The aim is a minimum direct gap of 2.350 eV (tolerance 0.010 eV) for HfTi3O8 (C222), to be reached by varying the strain along [010] under uniaxial stress. Calculations use PBE in CP2K 2026.2. Before the calculations, each crystal structure was relaxed with LDA. No setting other than -1.2, 0, +1.2 and +2.4 % can be sampled.

The search begins at -1.2 %, with a result of 2.256 eV.

The opening run at the edge of the range produced a value that is too low. With one side excluded, the search continues at +1.2 %, which yields 2.376 eV.

Since the results at -1.2 % and +1.2 % bracket the target, we run at 0 %, between them, and obtain 2.316 eV.

Between the neighbouring settings 0 % and +1.2 %, the results enclose the target of 2.350 eV without either falling inside the tolerance. The best available value is 2.376 eV, obtained with +1.2 %. Interpolating linearly, the target would be reached at about +0.7 %.